**Search over biaxial strain in the (100) plane for a chosen band gap of WMoTe2S2 (Cm)**

The task is to find the biaxial strain in the (100) plane at which the band gap of WMoTe2S2 (Cm) reaches 0.969 eV, within 0.010 eV. Each run is a rev-vdW-DF2 calculation in CP2K. Runs are available only at the following settings: -0.75, 0, +0.75 and +1.5 %.

The search starts at 0 %, where the result is 0.874 eV.

Too low, but a single run cannot show which way to move. The second run, at +0.75 %, yields 0.776 eV.

The last two runs define a straight line that meets the target at about -0.73 %. The nearest possible setting, -0.75 %, yields 0.964 eV.

The result matches the target 0.969 eV within the tolerance, so no further runs are needed.